This search asks which of 8 crystals of three elements reaches a minimum direct gap of 0.80 eV, with a tolerance of 0.03 eV. The calculations use OFR2 in VASP and treat the candidates one by one. The structures used here were not relaxed with the same method but had been relaxed beforehand with r2SCAN+rVV10. To guide the search, we use the mean atomic mass, which is already known for every candidate and is listed in the following table.

\begin{tabular}{lrr}
\hline
candidate & structure & mean atomic mass (u) \\
\hline
In2Ge2S5 & P-3m1 & 59.47 \\
SnSb2Te4 & R-3m & 124.66 \\
Ge2TeSe & Pmc2\_1 & 87.96 \\
As2Te2Se & R-3m & 96.80 \\
ZrHfSe4 & P2/m & 97.60 \\
Sc2Te2Se & R-3m & 84.82 \\
GePb5O8 & P-1 & 88.33 \\
Bi2Te2Se & R-3m & 150.43 \\
\hline
\end{tabular}

For crystals of three elements, earlier results suggest that a higher mean atomic mass usually goes together with a smaller minimum direct gap. This gives us a useful hint about which candidate to try next.

For Sc2Te2Se, the first candidate, the result is 1.19 eV.

The result is too high. Following our rule, we turn to ZrHfSe4, which has a higher mean atomic mass of 97.60 u, and obtain 0.72 eV.

Estimate by straight line: mean atomic mass ≈ 95.42 u. Next As2Te2Se (96.80 u): 0.57 eV.

For As2Te2Se the rule of thumb fails, since the value moved away from the target. We keep in mind that the mean atomic mass is not all that counts and continue. Since the result is too low, the next candidate should have a lower mean atomic mass. Ge2TeSe, at 87.96 u, gives 0.81 eV.

So this is the crystal we were looking for, with a result close enough to 0.80 eV. The search took four runs.